**Search among crystals that contain indium for a target mean nearest-neighbour distance**

This page records a search among 15 crystals that contain indium for a mean nearest-neighbour distance of 2.82 Å, within 0.05 Å. Each candidate is calculated in turn with PET-OMat-S in UPET.

Known values of mean atomic mass for all candidates are given in the following table.

```
candidate           mean atomic mass (u)
Ga5InAs3P3 (Pm)                    65.09
In2NiAg (P3m1)                     99.05
InCuW2O8 (C2/c)                    56.17
InSb (P4/mmm)                     118.29
Al4In (I4/mmm)                     44.55
Sc3InN4 (P-43m)                    38.21
Al2GaInSb2As2 (Pm)                 78.98
NaSrInHg (P4/nmm)                 106.50
Al2GaInSb3As (Pm)                  84.84
In2Ni3Ag3 (Pm)                     91.17
InP (R-3m)                         72.90
In2BN3 (P3m1)                      47.08
Y3Sc4InN8 (Pmmm)                   42.09
YAl2InN4 (P-42m)                   39.21
LiIn2Ag (P4/mmm)                   86.11
```

For crystals that contain indium, earlier results indicate that the mean nearest-neighbour distance is mostly larger when the mean atomic mass is higher. This trend was applied when selecting candidates.

For Al2GaInSb2As2, the first candidate, a mean nearest-neighbour distance of 2.58 Å is calculated. Since the value is too low, a higher mean atomic mass is looked for. In2Ni3Ag3 (91.17 u) is chosen and gives 2.69 Å. Fitting a straight line to the last two results gives a mean atomic mass of about 105.58 u. So NaSrInHg is next, at 106.50 u. Its result is 3.38 Å. The linear estimate from the last two results is a mean atomic mass of about 94.06 u. The remaining candidate nearest to that is In2NiAg, at 99.05 u, and it gave 2.73 Å. Search outcome: no match. According to the guiding rule and the values computed so far, the wanted crystal should have a mean atomic mass in the range 99.05 u to 106.50 u. No candidate left untested falls within this range. The closest value, 2.73 Å, was given by In2NiAg.